In this example we have 13 films with (11-20) faces and want to find one whose surface energy is 1.817 J/m², within 0.040 J/m². The surface energy is calculated for one candidate at a time, using EAM in LAMMPS 22 Jul 2025.

Earlier calculations have already provided the mean nearest-neighbour distance for every candidate, as shown in the table below.

```
candidate         crystal structure    film  mean nearest-neighbour distance (Å)
AuPd(11-20)                    R-3m   7.1 Å                                2.701
Co2Ni3Cu2(11-20)                R3m   3.7 Å                                2.460
Cu3AgPt(11-20)                  R3m   8.2 Å                                2.538
AgAu2(11-20)                  P-3m1   7.2 Å                                2.747
AlAg(11-20)                    R-3m  13.3 Å                                2.797
AgPt(11-20)                    R-3m   9.7 Å                                2.663
Ag3Au(11-20)                   R-3m   4.3 Å                                2.745
Al5Ni2(11-20)                  R-3m   7.1 Å                                2.511
CoCu2Ag(11-20)                 P3m1   6.5 Å                                2.517
FeNiCu(11-20)                  P3m1   6.2 Å                                2.475
AgAu(11-20)                 WC type   7.1 Å                                2.747
Ag(11-20)                       hcp   7.3 Å                                2.828
PdPt(11-20)                    R-3m   5.6 Å                                2.617
```

We can let earlier results guide the search. Among films with (11-20) faces, those with a larger mean nearest-neighbour distance have mostly shown a lower surface energy.

Our first choice is Co2Ni3Cu2(11-20). Its surface energy turns out to be 2.048 J/m². To bring the value down toward the target, we pick a crystal with a larger mean nearest-neighbour distance, namely CoCu2Ag(11-20) with 2.517 Å. It yields 1.450 J/m². A linear estimate from the last two results gives a mean nearest-neighbour distance of about 2.482 Å. The closest remaining candidate is FeNiCu(11-20), at 2.475 Å. The result is 1.813 J/m². So this is the crystal we were looking for, with a result close enough to 1.817 J/m². The search took three runs.